At what pressure does the volume per atom of Sb4Te3S3 (C2/m) come to 27.9 Å³, within 0.1 Å³? To answer this, we carried out PBE+D3(BJ) calculations with CP2K. Runs could be performed only at 0, 1, 2 and 3 GPa.

A first run at 0 GPa gives 28.6 Å³.

At this point the value is too high. It is known that pressure lowers the volume per atom. Following this, we chose 2 GPa, which gives 27.3 Å³.

A straight line through the last two runs reaches the target at about 1.1 GPa. The nearest available setting is 1 GPa, which gives 27.9 Å³.

The result falls within the tolerance, which completes the search after three runs.